At what pressure does the volume per atom of BaO (rock salt) come to 20.22 Å³, within 0.07 Å³? Calculations with PBEsol in Quantum ESPRESSO 7.5 answer this. The available settings are limited to 0, 1.5, 3 and 6 GPa.

We start at 0 GPa and get 20.93 Å³. Our current value is too high, and pressure lowers the volume per atom. The search therefore moves to 1.5 GPa, which gives 20.55 Å³. The last two runs, joined by a straight line, put the target at roughly 2.8 GPa. At 3 GPa, the closest setting to that, the result is 20.20 Å³. The result falls within the tolerance, so the search is finished after three runs.

The following table gathers every run described so far, listed in the order they were made.

| pressure (GPa) | volume per atom (Å³) |
|---|---|
| 0 | 20.93 |
| 1.5 | 20.55 |
| 3 | 20.20 |